The film height of LaBr2 (single layer) should reach 3.72 Å, within 0.01 Å. The biaxial strain in its plane needed for this is found from PBE calculations in SIESTA. Calculations are available only at the following settings: 0, +1, +2 and +4 %.

Starting at 0 %, the value comes out as 3.86 Å. A value that is too high at an extreme setting leaves one direction open. The search moves to +1 %, which gives 3.82 Å. A linear estimate from the last two runs points to about +3.5 %. The closest setting available is +4 %, which gives 3.72 Å. The result meets the target of 3.72 Å within the tolerance, so no further run is needed. The search took three runs.